Calculations with LDA in CP2K 2026.2 are used to find, among 12 crystals that contain indium, a crystal with a maximum zone-centre phonon frequency without LO shift of 318.17 cm⁻¹, within 20.00 cm⁻¹. The candidates are treated one at a time.

Earlier calculations provide the volume per atom for every candidate. These values are collected below.

\begin{tabular}{lr}
\hline
candidate & volume per atom (Å³) \\
\hline
AlIn2AsP2 (I-4m2) & 23.94 \\
Sc2InN3 (P-3m1) & 11.38 \\
AlGaIn2Se6 (P-6m2) & 23.85 \\
InBP2 (R3m) & 17.55 \\
In2Te3 (Cmc2\_1) & 32.51 \\
InSb (P4/mmm) & 26.24 \\
In3AsPN (P3m1) & 22.29 \\
Ga3InTe4 (P3m1) & 30.52 \\
InCl (Cmcm) & 26.17 \\
In4SbAs2P (Pmm2) & 28.34 \\
ScInN2 (R-3m) & 11.62 \\
Ga3InAsN3 (Cm) & 14.64 \\
\hline
\end{tabular}

The choice of candidates draws on earlier results for crystals that contain indium, which indicate that a larger volume per atom mostly goes together with a lower maximum zone-centre phonon frequency without LO shift.

Starting with InBP2, the calculated maximum zone-centre phonon frequency without LO shift is 731.22 cm⁻¹. This value is too high, so a crystal with a larger volume per atom is considered next: In2Te3, whose volume per atom is 32.51 Å³. It gives 189.66 cm⁻¹. A linear estimate from the last two results puts the target near a volume per atom of 28.96 Å³. The closest remaining candidate is In4SbAs2P (28.34 Å³), which yields 311.61 cm⁻¹. The result matches the target of 318.17 cm⁻¹ within the tolerance, so this crystal is identified as the one sought.